This search looks for the pressure that gives BaLiAs (P-6m2) a lattice parameter c of 4.503 Å ± 0.003 Å. The runs are made with PET-OMAD-S in UPET. Results can be obtained at 0, 0.5, 1 and 1.5 GPa only.

The first run, at 1 GPa, gives 4.479 Å. So far the value is too low. It is known that pressure usually shortens the lattice parameters. This points to 0 GPa as the next setting. The result is 4.525 Å.

The linear estimate from the last two runs is about 0.48 GPa. The next run uses the nearest available setting, 0.5 GPa, and gives 4.502 Å. This is within the tolerance of the target. The search ends with three runs in total.